Pressure as a means of setting the minimum direct gap of SrS (rock salt)

The following runs, performed with PBEsol in VASP 6.6.1, seek the pressure that brings the minimum direct gap of SrS (rock salt) to 2.685 eV, with a tolerance of 0.020 eV. Calculations are available only at the following settings: 0, 2, 4, 6 and 8 GPa.

The initial setting is 0 GPa, and the corresponding result is 2.760 eV. At the extreme setting used first, the value was too high. This leaves only the settings on one side to be tried. The run at 4 GPa gives 2.597 eV.

Linear estimation from the two latest results suggests a setting of about 1.8 GPa. The nearest one available, 2 GPa, returns 2.678 eV. The result is within the tolerance, so no further run is needed. In total, three runs were made.